## Matching a required minimum direct gap within crystals that contain silicon

Which of 13 crystals that contain silicon has a minimum direct gap of 6.41 eV, within 0.20 eV? We calculate the minimum direct gap one candidate at a time with r2SCAN in VASP 6.6.1.

The table lists the mean nearest-neighbour distance for every candidate, taken from previous calculations.

```
candidate          mean nearest-neighbour distance (Å)
AlSiP3 (Pnma)                                    2.255
HfSi4GeN8 (Pm)                                   1.759
MgZnSi2As4 (I-4)                                 2.403
Si3GeC2 (Cc)                                     1.979
CdSiP2 (I-42d)                                   2.332
Zr2HfSiO8 (Cm)                                   1.916
Cu2HgSiS4 (I-42m)                                2.239
SiGeSn2O8 (Imm2)                                 1.858
SiO2 (P6_222)                                    1.609
Sr2SiCN4 (C2/m)                                  1.702
ZrSiO4 (Pmn2_1)                                  1.859
TiSi3O8 (P2/m)                                   1.796
BaHfSi3O9 (P-6c2)                                1.733
```

For crystals that contain silicon, a smaller minimum direct gap has mostly been found together with a larger mean nearest-neighbour distance, and the selection relies on this. First, Zr2HfSiO8 is calculated, yielding 4.09 eV. This is too low, so a crystal with a smaller mean nearest-neighbour distance follows: SiO2, with 1.609 Å. It gives 6.48 eV. No further candidates need to be examined, since this crystal meets the tolerance.